### Selecting from crystals that contain magnesium by minimum direct gap

The target is a minimum direct gap of 5.42 eV, within 0.20 eV. The candidates are 14 crystals that contain magnesium. Each run uses r2SCAN in GPAW 26.7.0 on one candidate. The crystal structures had been relaxed with PBEsol before these calculations.

Each candidate appears below with its known mean atomic mass.

```
candidate          mean atomic mass (u)
CaMgO2 (R-3m)                      24.1
MgO (zinc blende)                  20.2
MgZn2CdO4 (Pm)                     41.4
MgSiAs2 (I-42d)                    50.6
CaMgS2 (R-3m)                      32.1
MgZnSn2O6 (Pm)                     42.3
MgGaInO4 (Imma)                    39.0
SrMgS2 (R-3m)                      44.0
MgZn5Te6 (Pmm2)                    93.1
BaMgS2 (R-3m)                      56.4
Mg2Hg2TeSe3 (R3m)                 101.8
MgZn2Cd2HgO6 (Cm)                  56.4
Mg4CdHgAs4 (Pm)                    71.0
MgSnN2 (R-3m)                      42.8
```

For crystals that contain magnesium, earlier results link mean atomic mass and minimum direct gap. A higher value of one mostly comes with a lower value of the other. The choice of candidates follows this.

1. A first calculation for SrMgS2 yields a minimum direct gap of 3.98 eV.
2. The value is below the target. The next candidate should have a lower mean atomic mass. CaMgO2 has 24.1 u, and it gives 5.29 eV.

The target of 5.42 eV is reached within the tolerance. This crystal is the answer, found after two runs.